### Screening crystals of space group C2/m for a crystal with a given maximum zone-centre phonon frequency without LO shift

The task is to find, among 12 crystals of space group C2/m, one whose maximum zone-centre phonon frequency without LO shift is 585.72 cm⁻¹, within 20.00 cm⁻¹. Candidates are calculated one after another with SevenNet-0 in SevenNet 0.13.0. Earlier calculations give the following values of mean nearest-neighbour distance for the candidates:

```
candidate   mean nearest-neighbour distance (Å)
HfTa2Nb4N7                                2.193
Ti6CN5                                    2.123
MnFe5                                     2.435
YSc4InN6                                  2.254
Sc3Ga2N5                                  2.140
ZrTaSi4                                   2.544
Li3Al2GaO6                                1.985
NaBiO3                                    2.208
CaH2Se3CCl                                1.822
Zr2HfN3                                   2.271
Cr3Fe4                                    2.423
W2Si3Ge                                   2.632
```

Earlier results for crystals of space group C2/m show that those with a larger mean nearest-neighbour distance mostly have a lower maximum zone-centre phonon frequency without LO shift. We use this to guide the choice.

We start with Sc3Ga2N5. Its maximum zone-centre phonon frequency without LO shift comes out as 608.00 cm⁻¹. That result is too high, so a crystal with a larger mean nearest-neighbour distance comes next: HfTa2Nb4N7, whose mean nearest-neighbour distance is 2.193 Å. It gives 593.33 cm⁻¹. This is the crystal we were looking for, so the search ends here.